Finding the biaxial strain in the (100) plane that gives Y2HfTiO7 (Cm) the wanted volume per atom

I looked for the biaxial strain in the (100) plane that brings the volume per atom of Y2HfTiO7 (Cm) to 15.17 Å³, within 0.01 Å³, using PET-OMAD-S in UPET 0.3.1. Keep in mind that runs are only possible at -0.5, 0, +0.5 and +1 %, so the answer has to be one of those settings.

The first run, at 0 %, gives 15.25 Å³.

As the value is too high and stretching a crystal usually gives it more volume, the search shifts to -0.5 %. That run gave 15.17 Å³.

That sits within the tolerance of the target, so no further runs are needed. Total: two runs.